We looked for the strain along [1-100] under uniaxial stress at which the volume per atom of SnSe2 (CdI2 type) comes to 25.87 Å³, give or take 0.01 Å³. All runs were done with MACE-MPA-0+D3(BJ) in MACE. We only have calculations at 0, +0.5, +1 and +1.5 %, so those are the settings to choose from.

A first calculation at 0 % comes out at 25.77 Å³.

So far the result is too low. We know that stretching a crystal usually gives it more volume, so the search moves to +0.5 %. That run gives 25.82 Å³.

From the last two runs, a linear estimate gives roughly +1.00 %. The next run is at +1 %, the nearest available, and gives 25.87 Å³.

That result is within the tolerance, which ends the search.